Among 12 crystals that contain tungsten, one with a formation energy of -1.795 eV/atom (tolerance 0.070 eV/atom) is sought. Each candidate is calculated in turn at the PBEsol level in Quantum ESPRESSO 7.5. Values of mean nearest-neighbour distance for each candidate, from earlier calculations, are listed below.

<table>
<tr><th>candidate</th><th>structure</th><th>mean nearest-neighbour distance (Å)</th></tr>
<tr><td>Hf2WC3</td><td>I4/mmm</td><td>2.21</td></tr>
<tr><td>ZrTiWC</td><td>P-6m2</td><td>2.34</td></tr>
<tr><td>Al2W2S5O3</td><td>Imm2</td><td>2.07</td></tr>
<tr><td>HfWN2</td><td>P3m1</td><td>1.99</td></tr>
<tr><td>Ni7W</td><td>Fm-3m</td><td>2.50</td></tr>
<tr><td>AlInCu2W4O16</td><td>C2</td><td>1.89</td></tr>
<tr><td>RhWMo2O8</td><td>Cmm2</td><td>1.94</td></tr>
<tr><td>NbAl6W</td><td>P4/mmm</td><td>2.69</td></tr>
<tr><td>TiTaW2</td><td>P4mm</td><td>2.73</td></tr>
<tr><td>NiWO4</td><td>P2/c</td><td>1.88</td></tr>
<tr><td>W2N</td><td>I4_1/amd</td><td>2.10</td></tr>
<tr><td>Ta2W3MoC6</td><td>Cm</td><td>2.19</td></tr>
</table>

Among crystals that contain tungsten, a larger mean nearest-neighbour distance has mostly been found together with a higher formation energy in earlier results. This trend is used to select candidates.

For AlInCu2W4O16, the first candidate, the calculated formation energy is -1.979 eV/atom.

Too low. Moving to a larger mean nearest-neighbour distance, the next run is RhWMo2O8 (mean nearest-neighbour distance 1.94 Å), with a result of -1.754 eV/atom.

This crystal is the one sought, and the search ends.